Aim: among 11 crystals of space group P2/m, find one with a bulk modulus of 51.09 GPa, within 5.00 GPa. Candidates are calculated one by one with MACE-MPA-0+D3(BJ) in MACE. Candidates and their volume per atom from prior calculations:

```
candidate     volume per atom (Å³)
ScSbTe3                     30.504
Si3SnO8                      8.972
Al2GaInCu4O8                11.334
Sb4Te5Se                    30.632
Bi2SeS2                     26.454
HfPtS4                      19.928
Bi4TeSe2S3                  28.006
PtSnSe2S2                   21.979
LiCu7O4                     12.655
BaSrAs4O12                  13.273
TiPtSe2S2                   19.532
```

The choice of candidate relies on earlier results for crystals of space group P2/m, in which a larger volume per atom mostly came with a lower bulk modulus. Starting with LiCu7O4, the bulk modulus comes out as 116.43 GPa. Since the value is above the target, HfPtS4 follows, with its larger volume per atom of 19.928 Å³. It gives 49.61 GPa. This crystal is the one sought. Search complete.